To find the biaxial strain in the (001) plane that gives SrZnPt (Ima2) a volume per atom of 22.49 Å³ within 0.04 Å³, I ran a series of PBE calculations with VASP. I could run the calculations only at the following settings: -1.6, -0.8, 0, +0.8 and +1.6 %.

I began at 0 %, which gave 22.72 Å³. It is known that stretching a crystal usually gives it more volume. Because the current value was too high, this pointed to -1.6 % as the next setting, and the run there gave 22.32 Å³.

A straight line through the last two runs reaches the target at about -0.92 %. The nearest available setting is -0.8 %, and it gave 22.52 Å³. This is within the tolerance, so the search ended there after three runs.